## Pressure as a control parameter for the mean nearest-neighbour distance of CdSnSbI (Pmmn)

This section describes a search for the pressure that brings the mean nearest-neighbour distance of CdSnSbI (Pmmn) to 3.0083 Å, with a tolerance of 0.0020 Å. All runs use LDA in CP2K. No setting other than 0, 0.5, 1, 1.5 and 2 GPa can be used in a run.

The first run is made at 0 GPa and gives 3.0402 Å.

The next setting is 1 GPa, since the value so far is too high and pressure usually brings the atoms closer together. The run with 1 GPa returns 3.0236 Å.

A linear estimate places the target at about 1.92 GPa. Since 2 GPa is the nearest setting available, the next run is made there, with a result of 3.0095 Å.

With this result inside the tolerance, the search is complete after three runs.